How we set the volume per atom of YSc2N3 (I4/mmm) by changing the biaxial strain in the (110) plane

The question was at which biaxial strain in the (110) plane the volume per atom of YSc2N3 (I4/mmm) would reach 12.16 Å³, within 0.03 Å³, and we answered it with AM05 calculations in SIESTA. Only the settings -2.25, -1.5, -0.75 and 0 % are admissible for the calculations.

Our first try was at -0.75 %, which came out at 12.22 Å³.

At this point the value was too high. We knew that stretching a crystal usually gives it more volume, so we moved to -1.5 %, which gave 12.08 Å³. No available setting gave a result within the tolerance of the target. The two neighbours -1.5 % and -0.75 % straddled 12.16 Å³, and -0.75 % was the closer of them, with 12.22 Å³. A straight line through both results crossed the target near -1.07 %.